### Searching crystals of the Cu3Au type that contain platinum for a wanted elastic constant C12

The goal here is to find, among 11 crystals of the Cu3Au type that contain platinum, one with an elastic constant C12 of 200.49 GPa, within 3.00 GPa. Candidates were calculated one after another with PBEsol in VASP. The table lists the formation energy of the candidates, as obtained in earlier calculations.

| candidate | formation energy (eV/atom) |
|---|---|
| AlPt3 | -0.71 |
| Pt3Ru | 0.06 |
| PdPt3 | -0.03 |
| AgPt3 | 0.03 |
| VPt3 | -0.45 |
| Pt3Pb | -0.08 |
| NiPt3 | -0.06 |
| ThPt3 | -1.06 |
| YPt3 | -0.99 |
| PtIr3 | 0.09 |
| FePt3 | -0.18 |

For crystals of the Cu3Au type that contain platinum, previous calculations suggest a simple rule: where the formation energy is higher, the elastic constant C12 is mostly higher. The next candidate is picked accordingly.

The first candidate is PdPt3, whose elastic constant C12 comes out at 237.50 GPa. Above the target, so the search turns to a lower formation energy. For VPt3, with a formation energy of -0.45 eV/atom, the result is 215.94 GPa. A straight line through the last two results puts the target at a formation energy of about -0.75 eV/atom. Of the crystals left, AlPt3 comes nearest (-0.71 eV/atom), and it gives 201.37 GPa. So this is the crystal we were after, and no further candidates need checking.